At what biaxial strain in the (0001) plane is the density of Ga3Ni2 (P-3m1) equal to 7.926 g/cm³, within 0.020 g/cm³? We settle this with PBEsol calculations in VASP. Calculations can be done at -1, 0, +1 and +2 % and at no other settings.

Our first calculation is at 0 %, and it gives 8.037 g/cm³. So far the result is too high. We know that stretching a crystal usually lowers its density. That points us to +2 %, and this run gives 7.807 g/cm³. A linear estimate from the last two points puts the target near +1.0 %, so we run at +1 %, the closest setting, and get 7.919 g/cm³. This is within the tolerance, and no further runs are needed.

Here are all of these runs together, in the order in which we did them.

| strain (%) | density (g/cm³) |
|---|---|
| 0 | 8.037 |
| 2 | 7.807 |
| 1 | 7.919 |